Among 9 crystals of space group P-3m1, we look for one whose longitudinal speed of sound comes to 4.4 km/s within 0.1 km/s, calculating the longitudinal speed of sound with PET-OMat-S in UPET for one candidate after another. The mean atomic mass is already known for every candidate and is listed in the table below.

```
candidate,mean atomic mass (u)
NiCuRu4,88
Ta2MoC3,82
La3Zn2Tl,125
Ti4V2CN,40
Cr6GeSn,63
PdPtSn2,135
Ni2RuGe6,73
InCu2Ag,87
Ta2Nb3Mo,123
```

Earlier results for crystals of space group P-3m1 show that those with a higher mean atomic mass mostly have a lower longitudinal speed of sound. This guides the choice among the candidates. The first candidate is Ti4V2CN, whose longitudinal speed of sound comes out as 6.5 km/s. Being too high, this points towards a higher mean atomic mass. The candidate NiCuRu4, with a mean atomic mass of 88 u, gives 5.8 km/s. As the last result is too high, we move to La3Zn2Tl, whose mean atomic mass is higher at 125 u, and obtain 3.0 km/s. The value is below the target, and the next candidate is therefore Ta2Nb3Mo, whose mean atomic mass of 123 u is lower. Its result is 4.4 km/s. The value lies within the tolerance, so this is the crystal the search was meant to find.